Among 9 tin-doped crystals, we look for one with a change in volume per atom of -0.723 % within 0.100 %, calculating candidates one at a time with MACE-MPA-0+D3(BJ) in MACE 0.3.16. The table lists the distance to the site's neighbours of each candidate from previous calculations.

```
candidate     crystal structure                      defect  mean distance to neighbours (Å)
BiSbTe2Se                    Cm  Sn-doped, cell of 30 atoms                            3.018
GaTlTeSe                  P-6m2  Sn-doped, cell of 32 atoms                            2.777
AlGaO3                      R32  Sn-doped, cell of 40 atoms                            2.072
BiSb3Te3S3                  R3m  Sn-doped, cell of 30 atoms                            2.841
Al3Ga3Sb4As2                 Cm  Sn-doped, cell of 24 atoms                            2.626
MgSiN2                   Pna2_1  Sn-doped, cell of 32 atoms                            2.033
AlGaInAs3                  P3m1  Sn-doped, cell of 24 atoms                            2.649
InSe                   P6_3/mmc  Sn-doped, cell of 32 atoms                            2.683
TaAlO4                   I4_1md  Sn-doped, cell of 36 atoms                            2.062
```

For tin-doped crystals, earlier results indicate that the change in volume per atom is mostly smaller where the distance to the site's neighbours is larger. This guides the choice.

First, Sn-doped BiSb3Te3S3 is calculated, giving -0.086 %. Since the result is too high, we turn to a larger distance to the site's neighbours and take Sn-doped BiSbTe2Se (3.018 Å). It gives -0.793 %. It is thus the crystal sought, identified after two runs.